I want to find which of 12 crystals of three elements has a minimum direct gap of 1.06 eV, within 0.10 eV. I calculate the minimum direct gap for one candidate at a time with r2SCAN in VASP. Before these runs, the structures were relaxed with rev-vdW-DF2. The mean atomic mass is already known for every candidate and is listed below.

| candidate | structure | mean atomic mass (u) |
|---|---|---|
| ZrTi2S6 | P-3m1 | 42 |
| MgPbO2 | Amm2 | 66 |
| Ge3SnS4 | Pm | 58 |
| W4SeS7 | P3m1 | 87 |
| Ge4Te3S | Pm | 88 |
| Au2TeO3 | Pma2 | 95 |
| Bi2TeSe | P3m1 | 156 |
| ZrPtS4 | P2/m | 69 |
| AlB3N4 | P-6m2 | 14 |
| WMoTe4 | Pmmn | 132 |
| BePbF4 | Pnma | 49 |
| ZrPtSe4 | P2_1/m | 100 |

Earlier results for crystals of three elements show that those with a higher mean atomic mass mostly have a smaller minimum direct gap. I use this to choose the next candidate.

1. Starting with MgPbO2, I get a minimum direct gap of 1.50 eV.
2. That is too high, so next is a crystal with a higher mean atomic mass: ZrPtS4, at 69 u. It gives 1.07 eV.

That matches 1.06 eV within tolerance, so I have my crystal.